Finding the thickness of a film with (100) faces at which Sc4InN5 (C2/m) reaches a target mean nearest-neighbour distance

At what thickness of a film with (100) faces does Sc4InN5 (C2/m) reach a mean nearest-neighbour distance of 2.16 Å, within 0.01 Å? Calculations with PET-MAD-S 1.6 in UPET can answer that, as follows. Only the following settings can be run: 4.6, 9.2, 13.8 and 18.4 Å.

The first run, at 4.6 Å, gives 2.01 Å. At an end of the range, the first value was too low. There is nothing further out to try, so the search steps inward to 9.2 Å, where the value is 2.09 Å. The direction was right, but the step was too short. At 13.8 Å the result is 2.14 Å. The result moved toward the target but did not reach it. A run further along, at 18.4 Å, gives 2.16 Å. This result is close enough to 2.16 Å, and the search ends after four runs.